The aim is to find, among 9 crystals of space group P-6m2, one whose band gap is 1.421 eV to within 0.080 eV. Each candidate is calculated in turn with LDA, using Elk 10.4.9. All calculations start from structures relaxed with r2SCAN+rVV10. We already have the mean atomic mass for all candidates, as listed below.

```
candidate	mean atomic mass (u)
TiMoTe2S2	77
GeSiC2	31
Mo3SnTe8	119
AlN	20
Mo3SnS8	55
ZrMoTe2S2	84
BN	12
GaN	42
WMoSe4	99
```

Earlier results for crystals of space group P-6m2 show that those with a higher mean atomic mass mostly have a smaller band gap, which helps choose where to look next. The first candidate is AlN, and its band gap comes out as 1.925 eV. Being too high, this points towards a higher mean atomic mass. The candidate GeSiC2, with a mean atomic mass of 31 u, gives 1.494 eV. We have our answer: GeSiC2, with 1.494 eV. That took two runs.